Identifying a crystal with a prescribed electron affinity among films with (001) faces

Which of 13 films with (001) faces has an electron affinity of 1.4 eV, within a tolerance of 0.2 eV? To answer this, the electron affinity of individual candidates is calculated in turn with PBE in CP2K 2026.2. Structural relaxation had been carried out beforehand with r2SCAN, and the resulting structures were used without further change.

Earlier calculations provide the band gap for every candidate. These values are collected below.

```
candidate      crystal structure    film  band gap (eV)
YN(001)                rock salt  12.3 Å            0.2
SnO2(001)                   Pbcn  13.1 Å            0.5
Sc2AlN3(001)                C2/m  11.8 Å            0.8
Al2Si2O7(001)               C2/c   4.4 Å            3.7
SrHfO3(001)                 Pnma  11.5 Å            3.7
Ag4WO4(001)               I4/mmm   7.3 Å            0.2
MgC2(001)                 I4/mmm  11.2 Å            2.4
MgTi2O5(001)                Cmcm  15.0 Å            2.2
GeO2(001)               P4_12_12  14.4 Å            2.2
GeSnO4(001)               I4_1/a   8.0 Å            1.3
CsI3(001)                   Pnma  15.7 Å            1.9
NaBF4(001)                  Cmcm  10.3 Å            7.9
Ag2CO3(001)               P2_1/m   9.8 Å            1.1
```

In selecting candidates, use is made of the observation, based on earlier results for films with (001) faces, that a larger band gap is mostly associated with a smaller electron affinity.

For MgC2(001), the first crystal considered, the electron affinity comes out as 4.5 eV. This value is too high, so a crystal with a larger band gap is considered next: NaBF4(001), whose band gap is 7.9 eV. It gives 1.3 eV. The deviation from the target lies within the tolerance. This crystal is accordingly the one sought, found after two runs.